My question here is simple: what biaxial strain in the (0001) plane brings the band gap of LaAlH6 (R-3m) to 2.31 eV, give or take 0.01 eV? To find out, I ran PBEsol calculations in FLEUR MaX-R8.1. I could only run the calculations at -0.5, 0, +0.5 and +1 %, so the answer has to come from those settings.

My first run, at −0.5 %, gives 2.39 eV. At the edge of the available range, the first setting gives a value above the target. The search is thus restricted to one side. Setting 0 % is tried next and yields 2.35 eV. Drawing a straight line through the last two results, I expect the target near +0.50 %. I ran the closest available setting, +0.5 %, and got 2.31 eV. That result lies within the tolerance, so three runs were all it took.